**The biaxial strain in its plane at which HfTeS (single layer) reaches a target maximum zone-centre phonon frequency without LO shift**

We sought the biaxial strain in its plane at which the maximum zone-centre phonon frequency without LO shift of HfTeS (single layer) reaches 291.2 cm⁻¹, within 0.5 cm⁻¹, using PBEsol calculations in VASP. The calculations are limited to -0.5, 0, +0.5 and +1 %.

At 0 %, the first calculation gave 294.7 cm⁻¹. Since one run alone gives no direction and the value was too high, a second run followed at +1 %. It yielded 287.8 cm⁻¹. A linear estimate from the last two runs places the target near +0.51 %. We used the nearest available setting, +0.5 %, and obtained 291.2 cm⁻¹. This meets the tolerance. In total, the search required three runs.

The table below lists all runs described above in the order in which they were performed.

| strain (%) | max. phonon at Γ, no LO shift (cm⁻¹) |
|---|---|
| 0 | 294.7 |
| 1 | 287.8 |
| 0.5 | 291.2 |